For AlBN2 (Cm), we looked for the biaxial strain in the (100) plane at which the in-plane stress was 4.466 GPa, give or take 0.900 GPa. We ran LDA in SIESTA at one setting after another. We restricted ourselves to -1.6, -0.8, +0.8 and +1.6 %, because no calculations could be carried out at any other setting.

At +1.6 %, the first calculation gave 9.066 GPa.

We were too high at this stage. Since more stretching needs more tensile stress, we moved to −0.8 %, on the side that should correct this. That run gave −4.399 GPa.

We drew a straight line through the last two results. It crossed the target at about +0.78 %, so we ran the nearest available setting, +0.8 %, and got 4.503 GPa.

The value lay within the tolerance, and the search was complete after three runs.